At what share of Cd replaced by Mg does the lattice parameter a of CdO (rock salt) reach 4.75 Å, within 0.03 Å? Calculations with MACE-MPA-0 in MACE answer this. The choice of setting is limited to 0, 25, 50, 75 and 100 %.

At 25 %, the first result is 4.68 Å. The result is too low. With only one point, the direction is unknown. A second run at 75 % gives 4.44 Å. By a straight line through the last two results, the target lies at about 10 %. 0 % is the nearest setting that can be used. It gives 4.77 Å. The result meets the target within the tolerance. No further runs are needed.